Using PBEsol in Quantum ESPRESSO, runs at several settings of the strain along [100] under uniaxial stress are made until the uniaxial stress of TaNbP2 (Pmm2) lies within 0.20 GPa of 1.00 GPa. The available settings are limited to -1, -0.5, +0.5 and +1 %.

At -1 %, the first run yields -2.27 GPa. The value so far is too low. Since more stretching needs more tensile stress, the next setting is -0.5 %, which gives -1.12 GPa.

Drawing a straight line through the last two results gives about +0.42 % for the target. We use +0.5 %, the nearest available setting, and obtain 1.10 GPa. This run is within the tolerance, and the search concludes after three runs.